Finding the biaxial strain in the (0001) plane that gives CuAuSn2 (P-3m1) the wanted in-plane stress

The question is at which biaxial strain in the (0001) plane the in-plane stress of CuAuSn2 (P-3m1) reaches 0.989 GPa, within 0.200 GPa. I answered it with PBE calculations in VASP 6.6.1. Runs are limited to -1.6, -0.8, +0.8 and +1.6 %, and no other settings are available.

Starting at +1.6 %, the result is 2.070 GPa. As the value is too high and more stretching needs more tensile stress, the search shifts to +0.8 %. That run gave 1.064 GPa. This one is inside the tolerance, which ends the search.